# Matching a set volume per atom for V3Co (Pm-3n) by varying the strain along [001] under uniaxial stress

This entry records a search for the strain along [001] under uniaxial stress that brings the volume per atom of V3Co (Pm-3n) to 11.995 Å³, with a tolerance of 0.010 Å³. Each run uses r2SCAN+rVV10 in the unnamed plane-wave code. The settings open to calculation are limited to -3, -2, -1 and 0 %.

The search begins at 0 %, which gives 12.194 Å³.
At this stage the result is too high. It is known that stretching a crystal usually gives it more volume, so the search moved to -1 %, which gave 12.125 Å³.
The last two runs, joined by a straight line, reach the target at approximately -2.9 %. The next run is therefore at -3 %, which gives 11.994 Å³.
This lies within the tolerance, so the search ends here.